Selecting a crystal from crystals that contain vanadium by its density

This search looks among 10 crystals that contain vanadium for one whose density is 10.670 g/cm³ within 0.300 g/cm³, calculating candidates one by one with LDA in GPAW.

The table below gives the known mean atomic mass of each candidate.

```
candidate  structure  mean atomic mass (u)
TiVWC         P6_3mc                    74
VW             Fd-3m                   117
VMoGe4          Cmme                    73
NbVFe2Sb2      P-4m2                    83
VInPb2O6      P4/mmm                    68
VN         rock salt                    32
V3W           P4/mmm                    84
HfV2W3          Cmmm                   139
VMnO4           Cmmm                    28
VWO5            I4mm                    45
```

The choice of candidates was guided by earlier results for crystals that contain vanadium, in which a higher mean atomic mass mostly came with a higher density.

1. We begin with VN, which gives 6.514 g/cm³.
2. To raise the result, we choose a crystal with a higher mean atomic mass, TiVWC at 74 u, which gives 9.783 g/cm³.
3. A linear estimate from the last two results places the target near a mean atomic mass of 85 u, so we take V3W, the closest remaining candidate at 84 u, which yields 10.533 g/cm³.

That places it within the tolerance, and the search concludes after three runs.